## Target electron affinity: a search through films with (11-20) faces

Of 11 films with (11-20) faces, one was sought with an electron affinity of 3.77 eV, within 0.06 eV. The electron affinity was calculated candidate by candidate, using PBE+D4 in CP2K 2026.2. Before these runs, the structures had been relaxed using PBE. Known from previous calculations, the band gap of the candidates was as follows.

```
candidate,crystal structure,film,band gap (eV)
AlGa2As3(11-20),P3m1,8.1 Å,1.140
MgHg2SeS2(11-20),P3m1,6.4 Å,1.323
TeO3(11-20),R-3c,5.1 Å,0.777
Al4GaP5(11-20),R3m,7.8 Å,1.439
NaAuTe(11-20),P6_3/mmc,9.4 Å,1.925
GaBPN(11-20),R3m,8.0 Å,0.859
CuSi2P3(11-20),P3m1,3.7 Å,0.847
SrMg2Bi2(11-20),P-3m1,4.8 Å,1.378
Sb(11-20),R-3m,6.6 Å,0.288
Al4SbAs2P(11-20),–,"8 Å, Sb at the surface",0.983
AlGa3SbAs3(11-20),P3m1,8.3 Å,1.165
```

For films with (11-20) faces, earlier results showed band gap and electron affinity moving in opposite directions: where the band gap was larger, the electron affinity was mostly smaller. The candidates were chosen accordingly.

A first calculation on Al4SbAs2P(11-20) gave an electron affinity of 4.28 eV. Since the value was too high, the next candidate needed a larger band gap. AlGa3SbAs3(11-20), at 1.165 eV, was run and gave 3.78 eV. Its result lay within the tolerance, so this was the crystal looked for. The search ended after two runs.